The target is a density of 2.640 g/cm³, with a tolerance of 0.400 g/cm³, and the candidates are 12 crystals of space group Fmmm. Their density is calculated individually with PBEsol in VASP 6.6.1.

For all candidates the mean atomic mass is available in advance. It is listed below.

| candidate | mean atomic mass (u) |
|---|---|
| MnHg2Pb2 | 174.10 |
| TaAlN2O | 50.39 |
| AlCuIr | 94.25 |
| Ti2Zn3Rh3 | 75.08 |
| MnGa2Hg2 | 119.11 |
| SnSiO4 | 35.13 |
| Al2Cl3F3 | 27.16 |
| GaIn2 | 99.79 |
| Cd2SnPb5Te6Se2 | 143.94 |
| MnFe2Co2 | 56.90 |
| Sc2AlInN4 | 35.97 |
| TiW6 | 164.42 |

Within crystals of space group Fmmm, those with a higher mean atomic mass have in earlier results mostly shown a higher density. The next candidate is chosen with this in mind.

MnFe2Co2 is calculated first and gives 8.702 g/cm³.

Too high a result calls for a lower mean atomic mass. The candidate Al2Cl3F3, at 27.16 u, gives 2.612 g/cm³.

The crystal sought has thereby been found, after two runs in total.